At which pressure does the density of SrLa2Sn3O9 (P-3m1) come to 6.75 g/cm³, within 0.03 g/cm³? Calculations with PBEsol in SIESTA 5.4.2 answer this. Only the settings 0, 2.5, 5 and 10 GPa can be run.

At 0 GPa, the first result is 6.44 g/cm³. Pressure raises the density. With the value too low, this points to 2.5 GPa as the next setting. Result: 6.61 g/cm³. By a linear estimate, the target lies at about 4.6 GPa. Running at the nearest available setting, 5 GPa, gives 6.75 g/cm³. This satisfies the tolerance, so no further runs are needed. Total: three runs.